To determine the biaxial strain in the (0001) plane that gives Al2SeS (P3m1) a minimum direct gap of 3.170 eV (within 0.004 eV), I performed calculations with HSE06 in PySCF 2.15.1. Before these calculations, I relaxed the structures with a different method, PBE+D3(BJ). The available data are limited to the settings -0.8, 0, +0.8 and +1.6 %.

The first run, at +0.8 %, gives 3.145 eV.

The value is below the target, and a single run does not show which way to go. A second calculation at 0 % gives 3.173 eV.

This lies within the tolerance of the target, so I end the search here, after two runs.

By interpolation, the setting that gives exactly 3.170 eV lies near +0.086 %.